Among 13 crystals that contain germanium, we look for one whose effective hole mass is 1.36 mₑ, allowing 0.07 mₑ. Each candidate's effective hole mass is calculated in turn using PBEsol in SIESTA. All structures had been relaxed with PBE before the properties were calculated with a different method.

For reference, the table lists the band gap of each candidate, taken from earlier calculations.

| candidate | structure | band gap (eV) |
|---|---|---|
| Si2GeCO8 | C2 | 4.398 |
| Ti3Pt3SiGe2 | P3m1 | 0.853 |
| ZrGe3Sn2O9 | P-3m1 | 1.875 |
| Si9Ge | R3m | 0.469 |
| SiGe3Sn4N8 | P1 | 1.117 |
| SiGeC14 | Imm2 | 1.520 |
| SiGe | Cm | 0.538 |
| Ge4Se5S3 | C2 | 1.806 |
| Si5GeC6 | P3m1 | 1.625 |
| Hf3Ge3N8 | P-6 | 1.277 |
| Si13Ge | R3m | 0.457 |
| Ge3PbSe3S | R3m | 0.475 |
| Zr6SiGeO16 | C2 | 3.862 |

To decide which candidate to try, we rely on earlier results for crystals that contain germanium, in which those with a larger band gap mostly also have a larger effective hole mass.

For the first candidate, Si9Ge, the calculation gives 0.20 mₑ. The result is too low, so we pick ZrGe3Sn2O9, which has a larger band gap of 1.875 eV. Its calculation gives 1.76 mₑ. Taking the last two results as points on a straight line places the target at a band gap near 1.514 eV. With 1.520 eV, SiGeC14 is the nearest remaining candidate. It gives 0.54 mₑ. A linear estimate based on the last two results gives a band gap of about 1.759 eV, and Ge4Se5S3, with 1.806 eV, is closest among the remaining candidates. Its result is 1.69 mₑ. The linear estimate from the last two results is a band gap of roughly 1.724 eV. Among those left, Si5GeC6, at 1.625 eV, is nearest, and its calculation gives 0.61 mₑ. After five runs, the search stops without finding the crystal it was meant to find. The rule behind the search and the values obtained so far place the wanted band gap between 1.625 eV and 1.806 eV, but no remaining candidate has a band gap in that range. Of the crystals computed, Ge4Se5S3 came closest, with 1.69 mₑ.